Our aim was to tune the strain along [010] under uniaxial stress until the effective hole mass of W2MoSeS5 (Cm) came within 0.01 mₑ of 1.07 mₑ. All runs were done in tblite with GFN1-xTB. The structures we used were relaxed beforehand with a different method, PBE+D3(BJ). Only the settings -1, 0, +1 and +2 % were possible for the runs.

The run at +2 % comes out at 1.00 mₑ. The value from the first run, at the extreme setting, was too low. With only one direction left to go, we moved on to +1 %. This run gave 1.03 mₑ.

The linear estimate from the last two runs is about -0.3 %. We used 0 %, the nearest available setting, which gives 1.07 mₑ. This meets the target of 1.07 mₑ within the tolerance, which ends the search.